A maximum zone-centre phonon frequency without LO shift of 937.8 cm⁻¹, within 20.0 cm⁻¹, is sought among 9 crystals of space group C222. Candidates are calculated one after another with SevenNet-0 in SevenNet. The mean nearest-neighbour distance of every candidate is known from earlier calculations. It is listed in the following table.

```
candidate	mean nearest-neighbour distance (Å)
Al8NiCuIr2	2.54
Ti3NbO8	1.97
Ti3VO8	1.94
Al4Ga2As4PN	2.26
Ti3TaO8	1.97
CuAuSn8	2.83
ScGa3Ge2S8	2.41
Ti2SnO6	1.83
Ti2GeO6	1.78
```

Earlier results for crystals of space group C222 show that those with a larger mean nearest-neighbour distance mostly have a lower maximum zone-centre phonon frequency without LO shift. This trend guided the choice of candidates.

The first calculation, for Ti3VO8, gives 753.1 cm⁻¹. This falls short of the target. Ti2GeO6 is chosen next, since its mean nearest-neighbour distance of 1.78 Å is smaller. The result is 971.2 cm⁻¹. The last two results define a straight line. It reaches the target near a mean nearest-neighbour distance of 1.80 Å. Ti2SnO6, with 1.83 Å, is closest. It yields 929.8 cm⁻¹. The crystal meets the condition. The search took three runs.